We're looking among 12 crystals that contain cobalt for one with a density of states near the Fermi level of 0.824 states/eV per atom, to within 0.030 states/eV per atom. We work through them one by one, using PBE in CP2K 2026.2. Before any of this, the crystal structures were relaxed using PBEsol. Here's the mean atomic mass of each candidate, which we already know:

<table>
<tr><th>candidate</th><th>mean atomic mass (u)</th></tr>
<tr><td>FeCo3Si4 (R3)</td><td>43.1</td></tr>
<tr><td>Ta2Co3IrRu2 (C2/m)</td><td>116.6</td></tr>
<tr><td>FeCo (Imma)</td><td>57.4</td></tr>
<tr><td>SrCo2As2 (I4/mmm)</td><td>71.1</td></tr>
<tr><td>Al3Co (Cu3Au type)</td><td>35.0</td></tr>
<tr><td>CoRu3 (P-6m2)</td><td>90.5</td></tr>
<tr><td>Co2CuPt (Pmmm)</td><td>94.1</td></tr>
<tr><td>CoPt (NiAs type)</td><td>127.0</td></tr>
<tr><td>Mn2Fe3Co (P3m1)</td><td>56.1</td></tr>
<tr><td>TiAlCoPt (P4mm)</td><td>82.2</td></tr>
<tr><td>CoNiSi2 (P2_1)</td><td>43.4</td></tr>
<tr><td>Al2CoIr (P4/mmm)</td><td>76.3</td></tr>
</table>

Looking at earlier results for crystals that contain cobalt, we see that a higher mean atomic mass usually comes with a higher density of states near the Fermi level. That tells us where to look. We begin with SrCo2As2 and get a density of states near the Fermi level of 0.664 states/eV per atom. Since the result is below the target, we pick TiAlCoPt with its higher mean atomic mass of 82.2 u. That gives 0.842 states/eV per atom. This one meets the target of 0.824 states/eV per atom within the tolerance, which makes it the crystal we were after.